Screening single layers for a target work function

This entry searches 12 single layers for a work function of 7.353 eV within 0.100 eV, calculating one candidate at a time by PBEsol in VASP. The following table collects the mean nearest-neighbour distances of the candidates, taken from earlier calculations.

```json
[
  {"candidate": "NiBi2Te4", "mean nearest-neighbour distance (Å)": 2.862},
  {"candidate": "TiTaS4", "mean nearest-neighbour distance (Å)": 2.438},
  {"candidate": "NbMoO4", "mean nearest-neighbour distance (Å)": 2.029},
  {"candidate": "TaCrTe4", "mean nearest-neighbour distance (Å)": 2.686},
  {"candidate": "TiSnS4", "mean nearest-neighbour distance (Å)": 2.458},
  {"candidate": "TiSiTe", "mean nearest-neighbour distance (Å)": 2.645},
  {"candidate": "ZrHf2TaSe8", "mean nearest-neighbour distance (Å)": 2.621},
  {"candidate": "CrWPb2Te6", "mean nearest-neighbour distance (Å)": 2.762},
  {"candidate": "SbTe2", "mean nearest-neighbour distance (Å)": 2.975},
  {"candidate": "CrCoO4", "mean nearest-neighbour distance (Å)": 1.870},
  {"candidate": "TaW2S6", "mean nearest-neighbour distance (Å)": 2.408},
  {"candidate": "VSnS4", "mean nearest-neighbour distance (Å)": 2.395}
]
```

The choice is guided by a trend seen earlier for single layers. Where the mean nearest-neighbour distance is larger, the work function is mostly smaller.

I start with TaCrTe4 and obtain 4.638 eV. To bring the value up I take CrCoO4, whose mean nearest-neighbour distance of 1.870 Å is smaller. It yields 7.300 eV. With 7.300 eV, CrCoO4 meets the target of 7.353 eV. The search took two runs.